The question was which of 11 crystals that contain carbon has a minimum direct gap of 4.495 eV, within 0.100 eV. The minimum direct gap was calculated with PBE+D3 in CP2K 2026.2, for one candidate at a time.

Earlier calculations have already provided the mean nearest-neighbour distance of every candidate. These values are listed here:

| candidate | mean nearest-neighbour distance (Å) |
|---|---|
| SrCO3 (Pnma) | 1.5650 |
| Si7SnC8 (P3m1) | 1.8978 |
| SiPbC2 (P6_3mc) | 1.9794 |
| Ag2CO3 (P2_1/m) | 1.6131 |
| GePbC2 (P-4m2) | 2.0897 |
| MgB2C2 (P-3m1) | 1.7879 |
| SiCO4 (P2_1) | 1.4622 |
| SnCO4 (P2_1) | 1.6020 |
| SiSn3C4 (P-43m) | 2.0332 |
| SiC (zinc blende) | 1.8879 |
| SiC (R3m) | 1.8861 |

For crystals that contain carbon, a larger mean nearest-neighbour distance has been found in earlier results to go mostly with a smaller minimum direct gap. The choice was guided by this. A value of 1.127 eV was obtained for GePbC2, the first candidate. Too low a result was obtained, and the next candidate, Ag2CO3, was picked for its smaller mean nearest-neighbour distance of 1.6131 Å. Its result is 1.158 eV. To bring the result up, SiCO4 was taken next, as its mean nearest-neighbour distance of 1.4622 Å is smaller. It gave 5.851 eV. From a straight line through the last two results, a mean nearest-neighbour distance of about 1.5058 Å would be needed. SrCO3, with 1.5650 Å, is the closest of those left and gave 4.465 eV. With this value the target of 4.495 eV is reached within the tolerance, and this crystal was taken as the answer after four runs.